### Worked example: finding the pressure at which La2HfPbO6 (R-3) reaches a chosen volume per atom

The task: find the pressure at which La2HfPbO6 (R-3) has a volume per atom of 15.4 Å³, give or take 0.1 Å³. Each trial is a MACE-MPA-0 calculation run in MACE 0.3.16. The available settings are limited to 0, 2, 4 and 8 GPa.

At 4 GPa, the first calculation gives 16.0 Å³. The current value is too high, and pressure lowers the volume per atom. Both together point to 8 GPa as the next setting. Running it gives 15.4 Å³. That is close enough to the target of 15.4 Å³, and we can stop.